## Share of O replaced by N needed for a given maximum gap near the Fermi level in LiVMnO4 (Cmcm)

For LiVMnO4 (Cmcm), the aim is to locate the share of O replaced by N at which the maximum gap near the Fermi level equals 1.060 eV within 0.050 eV. The runs below were done with PBE+U in SIESTA. The crystal structures used here had been relaxed beforehand with r2SCAN. For this question the available runs cover 0, 4.17, 6.25 and 12.5 % only.

The search begins at 0 %, where the result is 2.123 eV. Too high at the extreme setting, so the next run moves inward. At 6.25 % the result is 1.191 eV. Still short of the target after a step in the right direction, the next run goes on to 12.5 % and gives 1.033 eV. The value is close enough to the target of 1.060 eV, which ends the search after three runs.